Among 11 crystals that contain oxygen, find one with a Young's modulus of 286 GPa (tolerance 7 GPa). Calculations: PBEsol in the unnamed plane-wave code, one candidate per run.

Previous calculations provide the formation energy for each candidate, listed below.

| candidate | structure | formation energy (eV/atom) |
|---|---|---|
| Zn2SeO | P-4m2 | -0.9457 |
| YAlO3 | Imma | -3.4007 |
| TiO2 | rutile | -3.1141 |
| Sc3InO6 | R3 | -3.0978 |
| ZrNbSn2O6 | R3m | -2.2192 |
| Li2TaNbO6 | R-3 | -2.6784 |
| ZnO | wurtzite | -1.4681 |
| Hf2CO | P-3m1 | -1.7692 |
| Ba2TiSnO6 | Amm2 | -2.7649 |
| Ca3VO4 | Pm-3m | -2.6165 |
| ScInCu2O4 | C2/m | -1.7615 |

Earlier results for crystals that contain oxygen show that a higher formation energy mostly goes with a lower Young's modulus, which guides the choice here. I started with Zn2SeO. Its Young's modulus comes out as 84 GPa. As the value fell short of the target, Li2TaNbO6, whose formation energy is lower at -2.6784 eV/atom, was calculated next and gave 243 GPa. Linear estimate: the target sits at a formation energy near -3.1470 eV/atom. Of the remaining candidates, TiO2 (-3.1141 eV/atom) is closest, giving 289 GPa. So this one matches 286 GPa, and the search ends here.